The question considered here is which of 13 films that contain aluminium reaches a surface energy of 2.113 J/m² to within 0.060 J/m². Calculations in LAMMPS with rigid-ion Morse address it, candidate by candidate. For each candidate, the mean nearest-neighbour distance has been determined in previous calculations, as summarised in the table below.

| candidate | crystal structure | film | mean nearest-neighbour distance (Å) |
|---|---|---|---|
| Al4SiO8(001) | C2/m | 7.4 Å | 1.7387 |
| Li5AlO4(010) | Pmmn | 9.6 Å | 1.8321 |
| ScZnAlO4(11-20) | R3m | 6.4 Å | 1.8810 |
| CaAl2O4(010) | P2_1/m | 3.8 Å | 1.9116 |
| ScAlCu2O4(11-20) | P-3m1 | 6.0 Å | 1.8595 |
| Sr3Al2O6(101) | I4/mmm | 3.7 Å | 1.9840 |
| ScAlMgO4(11-20) | R3m | 8.1 Å | 1.8955 |
| Al4GeO8(001) | C2/m | 15.1 Å | 1.7494 |
| Al2O3(100) | C2/m | 17.0 Å | 1.7450 |
| AlCuO2(10-10) | P6_3/mmc | 9.9 Å | 1.8579 |
| Al2SiGeO7(010) | Cm | 7.9 Å | 1.6963 |
| Al2Si2O7(001) | C2/c | 8.8 Å | 1.6062 |
| LiAlO2(001) | P4_12_12 | 14.1 Å | 1.7563 |

Among films that contain aluminium, a larger mean nearest-neighbour distance has generally been found to accompany a lower surface energy in earlier results. The selection of candidates is guided accordingly.

The search begins with Al2O3(100), for which the calculation gives 1.727 J/m². This value is too low, so a crystal with a smaller mean nearest-neighbour distance is considered next: Al2SiGeO7(010), whose mean nearest-neighbour distance is 1.6963 Å. It gives 2.411 J/m². A straight line through the last two results places the target at a mean nearest-neighbour distance of about 1.7175 Å. Of the remaining candidates, Al4SiO8(001) comes nearest, with 1.7387 Å, and it gives 2.360 J/m². The guiding rule, applied to the results gathered so far, confines the mean nearest-neighbour distance of the wanted crystal to the range from 1.7387 Å to 1.7450 Å. No candidate that remains untried lies in that range, and the search accordingly concludes after three runs. Of the crystals examined, Al4SiO8(001) came closest, with 2.360 J/m².